**Selecting from crystals of two elements by their maximum zone-centre phonon frequency without LO shift**

Which of 13 crystals of two elements has a maximum zone-centre phonon frequency without LO shift of 398 cm⁻¹, within 10 cm⁻¹? We calculate the maximum zone-centre phonon frequency without LO shift for one candidate at a time with PET-OMAD-S in UPET. The mean atomic mass needs no new calculation. The values for all candidates are these:

| candidate | structure | mean atomic mass (u) |
|---|---|---|
| SnTe | R3m | 123 |
| NbZn3 | Cu3Au type | 72 |
| YNb | WC type | 91 |
| Ni3Ge | Cu3Au type | 62 |
| CdAs2 | I4_122 | 87 |
| BaAl2 | P4/nmm | 64 |
| AgW2 | Fmmm | 159 |
| NbTe4 | P4/mcc | 121 |
| TiZn3 | Cu3Au type | 61 |
| SiC | Imm2 | 20 |
| AlTc2 | I4/mmm | 74 |
| AgSn | I4_1/amd | 113 |
| MgF2 | fluorite | 21 |

For crystals of two elements, earlier results suggest that the maximum zone-centre phonon frequency without LO shift is mostly lower where the mean atomic mass is higher. We let this guide the search. The first candidate is SiC, and its maximum zone-centre phonon frequency without LO shift comes out as 906 cm⁻¹. The result is above the target, so we pick a crystal with a higher mean atomic mass. AgSn, at 113 u, gives 133 cm⁻¹. The straight line through the last two results meets the target at a mean atomic mass of about 81 u, so CdAs2, with 87 u, comes next. It gives 247 cm⁻¹. Drawing a straight line through the last two points, we expect the target at a mean atomic mass of roughly 53 u. TiZn3, with 61 u, is nearest among those left. Its result is 252 cm⁻¹. The value is too low. MgF2 has a lower mean atomic mass, namely 21 u, so it comes next, giving 394 cm⁻¹. With this result inside the tolerance, the search has found its crystal after five runs.